Suppose we need a crystal with an ionisation energy of 6.76 eV, within 0.06 eV, from a set of 12 films that contain chlorine. Calculations with LDA in CP2K 2026.2 are done for one candidate after another. These calculations start from structures previously relaxed with PBEsol.

For each candidate the band gap is already known from earlier calculations. These values are collected below.

```
candidate           crystal structure                               film  band gap (eV)
Ca2SbCl(11-20)                   P3m1                              6.9 Å          0.870
Cu2BrCl(010)                   Pmc2_1                             19.8 Å          0.697
NaAgCl2(110)                   P4/mmm                             11.0 Å          1.130
RbCl(001)                   rock salt                             13.1 Å          4.552
Rb2TiCl6(111)                   Fm-3m                             22.8 Å          2.041
Al2Ga2P3Cl3(100)                    –             10 Å, P at the surface          1.196
Ag5Br2Cl3(100)                   Immm                              5.9 Å          0.327
Al2Ga2SbP2Cl3(100)                  –            10 Å, Sb at the surface          1.225
Si3SnCl(100)                        –  13 Å, H-capped, Cl at the surface          0.780
Al2Ga2AsP2Cl3(100)                  –            10 Å, As at the surface          1.216
CsHClF(010)                      Ima2                             10.3 Å          4.667
KTlCl2(10-10)                   P-3m1                              3.7 Å          3.256
```

The choice is guided by a trend seen in earlier results for films that contain chlorine: a larger band gap mostly comes with a higher ionisation energy.

The search opens with RbCl(001), whose ionisation energy is 6.22 eV. This is too low, so we turn to a crystal with a larger band gap: CsHClF(010), with 4.667 eV. It gives 6.71 eV. This crystal is the one we were looking for, found after two runs.